**Finding the biaxial strain in the (001) plane that gives AlIn5N6 (P-4m2) a target mean nearest-neighbour distance**

We search for the biaxial strain in the (001) plane that sets the mean nearest-neighbour distance of AlIn5N6 (P-4m2) to 2.112 Å within 0.001 Å. Each run uses r2SCAN in VASP. Calculations are available only at 0, +0.75, +1.5 and +2.25 %.

The first run, at +2.25 %, gives 2.115 Å.

The current result is too high. It is known that stretching a crystal usually moves its atoms apart. This points to +1.5 %, which yields 2.112 Å.

It matches 2.112 Å within the tolerance. The search ends after two runs.